## Looking for the right electron affinity among films that contain sulfur

Goal: find, among 11 films that contain sulfur, a crystal with an electron affinity of 2.577 eV, within 0.100 eV. We run PBEsol in Quantum ESPRESSO on one candidate at a time. From earlier calculations we already know the band gap for every candidate. The table lists them.

```
candidate          crystal structure                    film  band gap (eV)
RbAuS(100)                      Cmcm                   6.6 Å            2.0
PbSO3(001)                      Pnma                  10.2 Å            3.4
Na2CdSnS4(001)                 I-42m                  16.4 Å            0.6
HfSO(001)                      P2_13                   8.4 Å            2.2
SrCa4S5(11-20)                  R-3m                   6.1 Å            1.4
ScInTeS(11-20)                     –  7 Å, Te at the surface            0.8
CdHgTeS(11-20)                     –   9 Å, S at the surface            0.5
CdPbSeS(11-20)                   R3m                   6.1 Å            2.0
HgS(10-10)                  wurtzite                  14.4 Å            0.2
Ge5Te2Se2S(11-20)                R3m                   4.0 Å            0.8
Pb5SeS4(11-20)                  R-3m                   8.4 Å            1.2
```

Looking at earlier results for films that contain sulfur, we see that a larger band gap usually comes with a smaller electron affinity. That tells us where to look. First up is CdHgTeS(11-20): 4.892 eV. Too high. Next is HfSO(001), whose band gap is larger at 2.2 eV, and it gives 2.920 eV. Since the result is above the target, we pick PbSO3(001) with its larger band gap of 3.4 eV. That gives 2.604 eV. So this is the crystal we were looking for.